Which of 10 films that contain tin has a surface energy of 0.492 J/m², within 0.020 J/m²? To find out, we calculate the surface energy of one candidate after another with PBEsol in VASP 6.6.1.

Previous calculations have established the mean nearest-neighbour distance of each candidate. These values are collected here.

```
candidate,crystal structure,film,mean nearest-neighbour distance (Å)
SnPb(110),Pmma,11.8 Å,3.07
NaSnN(11-20),P6_3mc,10.0 Å,2.19
Ge4SnTe4S(11-20),R3m,6.3 Å,2.63
Cd2SnO4(010),Pbam,10.0 Å,2.10
CuAu3Sn4(100),C2/m,5.4 Å,2.65
Ge2SnN4(010),P2_1/m,8.0 Å,1.84
LaSn3(111),Cu3Au type,8.2 Å,3.27
Si2GeSnC2(11-20),P3m1,7.0 Å,1.97
InSn(010),C2/m,4.9 Å,3.17
LiAg2Sn(110),Heusler,4.6 Å,2.77
```

Among films that contain tin, a larger mean nearest-neighbour distance has mostly gone together with a lower surface energy in earlier results. The search uses this as a guide.

1. The search begins with CuAu3Sn4(100). Its calculated surface energy is 1.000 J/m².
2. Since the value is too high, the next candidate is InSn(010), with a larger mean nearest-neighbour distance of 3.17 Å. Its result is 0.489 J/m².

InSn(010) meets the target with 0.489 J/m².